## InAg (P3m1): adjusting biaxial strain in the (0001) plane to reach a set mean nearest-neighbour distance

Task: find the biaxial strain in the (0001) plane at which the mean nearest-neighbour distance of InAg (P3m1) reaches 2.8926 Å, within 0.0007 Å. Calculations with PBEsol in VASP answer this. The available settings are 0, +0.8, +1.6 and +2.4 %, and nothing in between can be run.

Run one: 0 %, giving 2.9023 Å.

Already at an end of the range, the first run gave a value that is too high. That leaves settings on one side only. Next is +1.6 %, which gives 2.8924 Å. Close enough to 2.8926 Å. The search stops after two runs.